For Li2Se (antifluorite), we search for the shear strain ε_xy that brings the energy above the undeformed crystal to 0.8 meV/atom. A result within 0.1 meV/atom counts as a match. The method is PBEsol, and the program is the unnamed code. The runs are limited to +0.29, +0.57, +0.86, +1.14, +1.43, +1.71 and +2 %.

At +0.29 %, the first run gives 0.1 meV/atom. The value so far is too low. We know that the energy rises as the crystal is deformed further. So the next run used +0.86 %. It gave 0.5 meV/atom.

The last change was in the right direction. It was not enough, so we go on to +1.14 %. This gives 0.8 meV/atom. This is within the tolerance, and the search is finished.

Table of all runs, in the order they were carried out:

| strain (%) | energy above the undeformed crystal (meV/atom) |
|---|---|
| 0.29 | 0.1 |
| 0.86 | 0.5 |
| 1.14 | 0.8 |